This search covers 10 crystals that contain cadmium. We seek an effective electron mass of 0.30 mₑ within 0.01 mₑ. Each candidate is calculated in turn with LDA in VASP 6.6.1. The table lists the band gap of each candidate, taken from earlier calculations.

\begin{tabular}{lrr}
\hline
candidate & structure & band gap (eV) \\
\hline
Mg3ZnCd4S8 & Pm & 1.72 \\
Zn2Cd4Te4SeS & C2 & 0.53 \\
Zn5CdHg2S8 & Pm & 0.89 \\
Zn5Cd3S8 & Pm & 1.52 \\
MgZnCd4Se6 & Pm & 0.77 \\
GaInCd3SnO8 & Cm & 0.39 \\
CaCdSi2O6 & C2/c & 3.60 \\
MgZn2CdO4 & Pm & 0.71 \\
MgZn4CdS6 & R3m & 1.61 \\
ZnCd3S4 & P3m1 & 1.11 \\
\hline
\end{tabular}

Earlier results for crystals that contain cadmium show that a larger band gap mostly goes with a larger effective electron mass. This guides the choice.

First, MgZn2CdO4: the effective electron mass is 0.17 mₑ. Since this is too low, a crystal with a larger band gap is taken next: Mg3ZnCd4S8, with a band gap of 1.72 eV, which gives 0.17 mₑ. Since the value is too low, we try CaCdSi2O6. Its band gap of 3.60 eV is larger. The result is 0.42 mₑ. The search found no matching crystal. Judging by the results and the guiding rule, the wanted band gap lies between 1.72 eV and 3.60 eV. The untried candidates all fall outside these limits. Of the computed crystals, CaCdSi2O6 came nearest, at 0.42 mₑ.